An effective electron mass of 0.436 mₑ, within 0.020 mₑ, is sought among 13 crystals of space group I4/mmm that contain oxygen. For this purpose, the candidates are calculated individually with VASP at the PBEsol level.

The candidates are listed below together with their band gap, taken from earlier calculations.

```
candidate      band gap (eV)
Zr2Pb3O7               2.015
Ca3SeO2                2.077
Ti2Pb3O7               1.421
Mg6ZnO7                2.799
Zr4HfO10               3.341
Hf2Pb3O7               2.026
K2Na2Cl2O              1.170
RbKLa2Mg4O8            0.962
Ba4HfSnPb2O12          0.513
MgSc2O4                2.462
Sr3Hf2O7               3.602
Sr4Ti3O10              1.821
K2SrSb2O7              0.494
```

The choice of the next candidate was guided by earlier results for crystals of space group I4/mmm that contain oxygen, according to which the effective electron mass mostly rises with the band gap.

The first candidate is Zr4HfO10, for which an effective electron mass of 0.796 mₑ is obtained.

Since the value is too high, the search moves to a smaller band gap. For Ti2Pb3O7, with 1.421 eV, 0.653 mₑ is obtained.

This result is too high, so a crystal with a smaller band gap is taken next: K2SrSb2O7, with a band gap of 0.494 eV. It gives 0.346 mₑ.

A linear estimate from the two most recent results points to a band gap of about 0.766 eV. The nearest remaining candidate is RbKLa2Mg4O8, with 0.962 eV, for which 0.331 mₑ is obtained.

Against the expected tendency, RbKLa2Mg4O8 gives a value further from the target, so the band gap cannot be the sole criterion. Further calculations are performed. A crystal with a larger band gap is required because the result lies below the target. K2Na2Cl2O, with a band gap of 1.170 eV, is calculated next and gives 0.441 mₑ.

This is within the tolerance of the target, 0.436 mₑ, and this crystal is therefore identified as the one sought. The search ended after five runs.